### Finding the biaxial strain in the (001) plane that gives NaLaRu2O6 (Amm2) the wanted volume per atom

We look for the biaxial strain in the (001) plane that gives NaLaRu2O6 (Amm2) a volume per atom of 12.17 Å³, within 0.02 Å³, using MACE-MPA-0 calculations in MACE 0.3.16. The settings that can be run are 0, +1, +2 and +3 %, and nothing in between.

Starting at 0 %, the result is 12.06 Å³.

So far the result is too low, and it is known that stretching a crystal usually gives it more volume. The search therefore continues with +2 % and obtains 12.29 Å³.

Drawing a straight line through the last two results gives an estimate of about +1.0 %. We run at +1 %, the nearest available setting, and get 12.17 Å³.

This result lies within the tolerance, and the search ends here.

All the runs from this section are collected in the following table, in the order they were carried out.

```
strain (%)  volume per atom (Å³)
0                          12.06
2                          12.29
1                          12.17
```